## Matching a wanted longitudinal speed of sound within a set of crystals that contain palladium

The target is a longitudinal speed of sound of 5.11 km/s, within 0.05 km/s, and the candidates are 9 crystals that contain palladium. Calculations with SevenNet-l3i5 in SevenNet 0.13.0 are run for one of them at a time.

The mean atomic mass is already known for each candidate, as listed below.

```
candidate,mean atomic mass (u)
MnFe2Ni2Pd (Cm),65.1
AlGaFePd (P4mm),64.7
CaLaPd4As4 (C2/m),90.4
FeCoNi3Pd3 (P-4m2),76.3
Co3Ni2Pd5 (P3m1),82.6
NiPd (Imma),82.6
LuPd4P2 (P4_2/mnm),94.7
AuPd3 (Cu3Au type),129.1
Co5Pd3 (Pm),76.7
```

For crystals that contain palladium, earlier results suggest that where the mean atomic mass is higher, the longitudinal speed of sound is mostly lower. That points us toward the next candidate.

First we calculate LuPd4P2 and obtain 4.05 km/s.

The result falls short of the target. Next comes AlGaFePd, with a lower mean atomic mass of 64.7 u, and it gives 5.86 km/s.

The straight line through the two most recent results meets the target at a mean atomic mass near 77.1 u. So Co5Pd3 is next, at 76.7 u, and it gives 5.18 km/s.

Too high. The next candidate, Co3Ni2Pd5, has a higher mean atomic mass of 82.6 u and gives 5.14 km/s.

The search is complete after four runs, since this crystal meets the requirement.